A search over point defects in crystals that contain nitrogen for a given change in volume per atom

Among 14 point defects in crystals that contain nitrogen, I looked for one with a change in volume per atom of 2.421 % to within 0.100 %. The calculations were done with PBEsol in VASP, one candidate at a time. Earlier calculations give the distance to the site's neighbours for every candidate, as follows:

```
candidate   crystal structure                                           defect  mean distance to neighbours (Å)
AlGa3In2N6                 Cm                       Sn-doped, cell of 36 atoms                             2.09
ZrTaN2                  P-6m2                       Hf-doped, cell of 36 atoms                             2.25
Sc3Al2GaN6                 Cm                                          5.56% O                             2.04
Hf4CN3                 I4/mmm                                          16.7% B                             2.29
LuTiN2                 P4/mmm                       Ge-doped, cell of 32 atoms                             2.43
Al5Ga3N8                   Pm                       Mg-doped, cell of 32 atoms                             2.05
TaNbCN                    R3m                       Zr-doped, cell of 28 atoms                             2.26
TaMo3N4                 P-6m2                       Bi-doped, cell of 32 atoms                             2.40
HgSiN2                    R3m                       Ge-doped, cell of 28 atoms                             1.75
TaNb2CN2                 Imm2  25% Hf, +1.5% biaxial strain in the (001) plane                             2.23
Nb2Ag2N3F3                 C2                                           25% Co                             2.09
ScAlGa2N4                  Pm                       Hf-doped, cell of 32 atoms                             2.05
Al5GaN6                  P3m1                                            5% Si                             1.79
HfTiCN                    R3m                       Pb-doped, cell of 28 atoms                             2.39
```

Earlier results for point defects in crystals that contain nitrogen show that those with a larger distance to the site's neighbours mostly have a larger change in volume per atom, so I used that to guide the choice.

I started with Hf-doped ScAlGa2N4, which gave 1.058 %.

The value is too low, so the next choice was Zr-doped TaNbCN, whose distance to the site's neighbours is larger at 2.26 Å. It came out at 0.784 %.

The result for Zr-doped TaNbCN did not follow the rule of thumb and moved away from the target. The distance to the site's neighbours is clearly not the only thing that matters, so I kept going. Since the result is below the target, I moved to a larger distance to the site's neighbours and took Bi-doped TaMo3N4 (2.40 Å), which gave 2.742 %.

From the two latest results, a straight line suggests a distance to the site's neighbours of roughly 2.38 Å. Among the remaining candidates, Pb-doped HfTiCN is closest with 2.39 Å. Its result was 2.688 %.

Since the result is above the target, I moved to a smaller distance to the site's neighbours and took Hf4CN3 with 16.7% B (2.29 Å), which gave 2.385 %.

That matches the target of 2.421 % within the tolerance, so this is the crystal I was looking for. It took five runs to find it.